Among 9 crystals that contain niobium, which one has a formation energy of -2.8054 eV/atom, within 0.1000 eV/atom? PBEsol calculations in Quantum ESPRESSO 7.5 are run for one candidate at a time. Earlier calculations give the mean nearest-neighbour distance of each candidate:

```
candidate              mean nearest-neighbour distance (Å)
NbW2Si5Ge (I4mm)                                     2.620
Nb2PC (P6_3/mmc)                                     2.296
NbNiSi (half-Heusler)                                2.430
Ca2TiNbO6 (Pmm2)                                     2.039
YNbO4 (I-4m2)                                        2.007
TaNbN (P3m1)                                         2.152
Ti2NbVO8 (Immm)                                      1.957
Nb3Te4 (P6_3/m)                                      2.793
NbVS4 (Cmmm)                                         2.330
```

Trend for crystals that contain niobium: larger mean nearest-neighbour distance, mostly higher formation energy. Used to guide the search. Run 1 is NbVS4. Its formation energy comes out as -0.9020 eV/atom. Too high, so the search moves to a smaller mean nearest-neighbour distance. Ti2NbVO8 has 1.957 Å and gives -2.8567 eV/atom. This is the crystal searched for. The search ends.